The task is to find the pressure at which the Grüneisen parameter of TiPtGe (half-Heusler) reaches 1.531, to within 0.006. Calculations with PBEsol in VASP are used to answer it. Only the settings 0, 3, 6 and 12 GPa are available for calculation.

At 3 GPa the result is 1.546. This is too high, and a single run does not show which way to go, so a second run was made at 6 GPa. It gives 1.514. The search ends without a match. Settings 3 GPa and 6 GPa are adjacent and bracket the target of 1.531, yet both fall outside tolerance. 3 GPa comes closest with 1.546, and linear interpolation places the target at roughly 4.4 GPa.